Crystals of two elements screened for a wanted maximum atomic spin moment

Among 11 crystals of two elements, we looked for a maximum atomic spin moment of 2.304 μB, within 0.070 μB. The maximum atomic spin moment was computed with AM05 in VASP 6.6.1 for one candidate at a time. The crystal structures had been relaxed beforehand with PBEsol. The candidates and their density of states near the Fermi level, taken from earlier calculations, are given below.

```
candidate           DOS within 0.2 eV of the Fermi level (states/eV per atom)
Ni7Cu (Fm-3m)                                                             1.4
FeNi (P4/mmm)                                                             0.6
Co7Cu (C2/m)                                                              1.1
V3Al (Pm-3n)                                                              1.8
GaFe3 (Cu3Au type)                                                        0.5
Mn3Ga (Cu3Au type)                                                        1.4
Co3Ir (Pmm2)                                                              1.2
Fe3Ni (Cu3Au type)                                                        1.4
Fe3Sn (P6_3/mmc)                                                          0.7
CoCu (Amm2)                                                               1.0
FeCo (R-3m)                                                               1.3
```

Among crystals of two elements, a higher density of states near the Fermi level mostly goes with a smaller maximum atomic spin moment, according to earlier results. This trend guided the search.

1. Co3Ir was calculated first. It gives 1.710 μB.
2. The result falls short of the target. CoCu, with its lower density of states near the Fermi level of 1.0 states/eV per atom, gives 1.545 μB.
3. CoCu does not follow the rule of thumb, since its result lies further from the target. The density of states near the Fermi level is not the only factor. To raise the result, we chose GaFe3, whose density of states near the Fermi level is lower (0.5 states/eV per atom). This gives 2.335 μB.

This is the crystal that was sought.